Which of 8 crystals that contain phosphorus has a maximum zone-centre phonon frequency without LO shift of 558 cm⁻¹, within 10 cm⁻¹? We calculate the maximum zone-centre phonon frequency without LO shift one candidate at a time with PBE+D3(BJ) in the unnamed code. The mean atomic mass of each candidate is known beforehand and is shown below.

```json
[
  {"candidate": "Cd2PCl", "structure": "R3m", "mean atomic mass (u)": 73},
  {"candidate": "ZrP5", "structure": "Cmcm", "mean atomic mass (u)": 41},
  {"candidate": "AsPO4", "structure": "Pnma", "mean atomic mass (u)": 28},
  {"candidate": "Sc2PBrCl2", "structure": "P2/m", "mean atomic mass (u)": 45},
  {"candidate": "NbPF", "structure": "P-6m2", "mean atomic mass (u)": 48},
  {"candidate": "NbPBr", "structure": "P-6m2", "mean atomic mass (u)": 68},
  {"candidate": "WPI", "structure": "P6_3mc", "mean atomic mass (u)": 114},
  {"candidate": "Ti2Cd2P3Cl3", "structure": "C2/m", "mean atomic mass (u)": 52}
]
```

Past results for crystals that contain phosphorus point the way: a higher mean atomic mass has mostly come with a lower maximum zone-centre phonon frequency without LO shift, and the choice follows from that.

Our first calculation is for Ti2Cd2P3Cl3 and gives 368 cm⁻¹. Below the target. ZrP5 has a lower mean atomic mass, 41 u, and gives 503 cm⁻¹. Too low a value calls for a lower mean atomic mass. The candidate AsPO4, with 28 u, is calculated next and gives 1218 cm⁻¹. The search stops here without a match. Going by the results so far and the rule that guided the search, the crystal we are after should have a mean atomic mass between 28 u and 41 u, but none of the candidates not yet tried falls in that range. The closest result came from ZrP5, at 503 cm⁻¹. This took three runs in total.